Which of 14 crystals that contain platinum had a volume per atom of 13.945 Å³, within 0.200 Å³? To find out, we calculated the volume per atom of one candidate at a time, using PBE in VASP.

The table below lists the mean atomic mass of each candidate, which was already known before the search.

| candidate | structure | mean atomic mass (u) |
|---|---|---|
| Mn2Fe2Ni3Pt9 | I4/mmm | 135 |
| Pt2Ir2SiGe3 | Pm | 128 |
| Fe3Pt | P2/m | 91 |
| Pr2Ni6Pt3 | R-3c | 111 |
| MnFeNi9Pt | P4mm | 70 |
| NiPtRu2Si3Ge | Pm | 77 |
| Tm2Co3PtSi4 | P-4m2 | 82 |
| Co2PtRuSi4 | R-3m | 66 |
| Pt2RhIrO8 | Immm | 68 |
| PdPtBiI | P3m1 | 159 |
| Ni3PtGe4 | Pm | 83 |
| PtPbF6 | R-3m | 65 |
| Al4CoNi2Pt | P4mm | 60 |
| Mg3FePt2 | Fd-3m | 86 |

Our choice was guided by earlier results for crystals that contain platinum. In those, a higher mean atomic mass had mostly come with a larger volume per atom.

1. The search started with Ni3PtGe4. The calculation gave 14.562 Å³.
2. Since the value was too high, the next candidate needed a lower mean atomic mass. We took NiPtRu2Si3Ge (77 u), which gave 14.078 Å³.

The value lay within the tolerance, so this crystal was the one, and the search was complete after two runs.